At what share of Se replaced by S does Se (P3_221) reach a bulk modulus of 22.3 GPa, within 0.6 GPa? I worked it out with PBE+D3(BJ) calculations in the unnamed code. Runs are only possible at 0, 33.3, 66.7, 83.3 and 100 %, so I'll stick to those.

I started at 100 % and got 16.1 GPa. A run at one limit of the range gave a value that is too low. The search can only move inward from there. Next comes 66.7 %, with a result of 18.4 GPa.

From a linear estimate on the last two runs, the target should be at about 10 %. I went with 0 %, the nearest option, and it gives 27.3 GPa. A linear estimate from the last two runs gives roughly 37 %, so the next run was at 33.3 %, the closest I can do, with 22.4 GPa. That is within the tolerance, so I stopped there.